**Matching a required Young's modulus within a set of crystals that contain cadmium**

Our goal is a crystal with a Young's modulus of 13 GPa, allowing 2 GPa either way. There are 15 crystals that contain cadmium to choose from, and each calculation, done with PBE in the unnamed plane-wave code, covers one of them.

Here is the mean nearest-neighbour distance of each candidate, taken from earlier calculations.

```
candidate,mean nearest-neighbour distance (Å)
CdHg2S3 (P3m1),2.582
CdHg2Se3 (P3m1),2.698
CdSe (wurtzite),2.682
V2Cd2O7 (C2/m),1.816
InCd3 (Cu3Au type),3.240
CdAg2GeSe4 (I-42m),2.520
Ba2Cd2BiAsF2 (P2_1/m),2.759
MgZn3Cd2O6 (P31m),2.019
CdHgS2 (P3m1),2.576
MnCdTe2 (R3m),2.771
CdZnS2 (R3m),2.408
ZnCdSe2 (R3m),2.533
Mn3CdTe4 (P-3m1),2.893
ZnCdO2 (P-4m2),2.064
Cr3AlCd2S8 (R-3m),2.441
```

Earlier results for crystals that contain cadmium show that those with a larger mean nearest-neighbour distance mostly have a lower Young's modulus. We use this to guide the choice.

1. Starting with CdZnS2, we get 61 GPa.
2. That's above the target. Next is InCd3, whose mean nearest-neighbour distance is larger at 3.240 Å, and it gives 13 GPa.

This crystal meets the target, and we have found it after two runs.